**Search among crystals of space group P-42m for a given bulk modulus**

The aim is to find which of 10 crystals of space group P-42m has a bulk modulus of 33 GPa, within 5 GPa. The bulk modulus is calculated for one candidate at a time with PET-OMat-S in UPET. Earlier calculations provide the mean nearest-neighbour distance of all candidates. They are collected in the table below.

| candidate | mean nearest-neighbour distance (Å) |
|---|---|
| AlGa2BN4 | 1.7558 |
| NaLi2HfCuSe4 | 2.5863 |
| SrLiAlIn2P4 | 2.5362 |
| MgZn2CdSe4 | 2.5344 |
| LiCuS | 2.4056 |
| Ga2FeS4 | 2.3158 |
| Si2Ge5C | 2.2267 |
| B4SbAs2P | 2.0656 |
| MgCdCu4Sn2S8 | 2.3646 |
| YAlGa2N4 | 1.9910 |

The candidates are crystals of space group P-42m. For such crystals of space group P-42m, earlier results link a larger mean nearest-neighbour distance with a lower bulk modulus in most cases. The choice relies on this link.

The first calculation, for AlGa2BN4, yields a bulk modulus of 209 GPa.

The result is too high, so the next candidate has a larger mean nearest-neighbour distance: NaLi2HfCuSe4, at 2.5863 Å. It gives 25 GPa.

On a linear estimate, the target corresponds to a mean nearest-neighbour distance of about 2.5502 Å. Among the candidates not yet tried, SrLiAlIn2P4 is closest with 2.5362 Å. Its result is 50 GPa.

The search ends without a match. Judging from the results so far and the rule guiding the search, the wanted crystal should have a mean nearest-neighbour distance between 2.5362 Å and 2.5863 Å, but none of the remaining candidates falls in that range. The closest result was that of NaLi2HfCuSe4, at 25 GPa.